**Screening crystals that contain tin for a chosen maximum zone-centre phonon frequency without LO shift**

Among 10 crystals that contain tin, I searched for one with a maximum zone-centre phonon frequency without LO shift within 30.00 cm⁻¹ of 1103.10 cm⁻¹, calculating the candidates one at a time with SevenNet-0+D3(BJ) in SevenNet 0.13.0. I start from the bulk moduli obtained in earlier calculations, which the table below gives for each candidate.

| candidate | structure | bulk modulus (GPa) |
|---|---|---|
| Sn2Se3S | C2/m | 37 |
| Zr2SiSnO8 | Cmm2 | 213 |
| Ba3ZrSn2O9 | P-3m1 | 148 |
| Si5SnN8 | F-43m | 307 |
| Ru2SnSeS2 | Pc | 108 |
| GeSn2Se6 | P-31m | 22 |
| HfSnSe2S2 | P2/m | 34 |
| Sn3CO8 | C2 | 107 |
| SiSnN2O | Cc | 67 |
| Sc2Cd3SnO8 | Cm | 98 |

I relied on a trend seen in earlier results for crystals that contain tin: where the bulk modulus is higher, the maximum zone-centre phonon frequency without LO shift is mostly higher as well.

1. I started with Ru2SnSeS2, which gives 373.59 cm⁻¹.
2. The result lies below the target, so the next candidate was Si5SnN8, with a higher bulk modulus of 307 GPa. Its result is 1087.29 cm⁻¹.

This is the crystal sought, with a value that matches 1103.10 cm⁻¹ within the tolerance.